A wanted effective hole mass among crystals of space group Imm2

Among 12 crystals of space group Imm2, which one comes to an effective hole mass of 0.247 mₑ, within 0.020 mₑ? To find out, r2SCAN calculations are run in the unnamed code, one crystal at a time.

Earlier calculations give the following values of minimum direct gap for the candidates.

| candidate | minimum direct gap (eV) |
|---|---|
| BaHf2PbO6 | 4.405 |
| ZnCd2Se3 | 1.194 |
| Al2In3As5 | 0.939 |
| YScAlN3 | 1.540 |
| Al5As2P3 | 1.674 |
| Cd2HgSeS2 | 0.673 |
| GaIn4As2P3 | 0.640 |
| MgZn4S5 | 2.901 |
| Y2Sc2Ga2InN7 | 1.603 |
| Al2Ga2InN5 | 1.918 |
| Al2GaB2As5 | 0.669 |
| Cd5Hg2Te6Se | 0.549 |

To choose among the candidates, we use what earlier results show for crystals of space group Imm2: a larger minimum direct gap mostly comes with a larger effective hole mass.

The search begins with Al2Ga2InN5, whose effective hole mass is 0.580 mₑ. Since the value lies above the target, we take GaIn4As2P3, whose minimum direct gap is smaller at 0.640 eV. Its result is 0.125 mₑ. A straight line through the last two results puts the target at a minimum direct gap of about 0.983 eV. Of the crystals left, Al2In3As5 comes nearest, at 0.939 eV, and gives 0.150 mₑ. A linear estimate through the last two points gives a minimum direct gap of about 2.099 eV. The remaining crystal closest to that is Al5As2P3, at 1.674 eV. It comes out at 0.421 mₑ. Through the last two results a straight line suggests a minimum direct gap near 1.202 eV. ZnCd2Se3, at 1.194 eV, is the nearest of the remaining candidates and gives 0.248 mₑ. That matches the target 0.247 mₑ within the tolerance, and the search ends after five runs.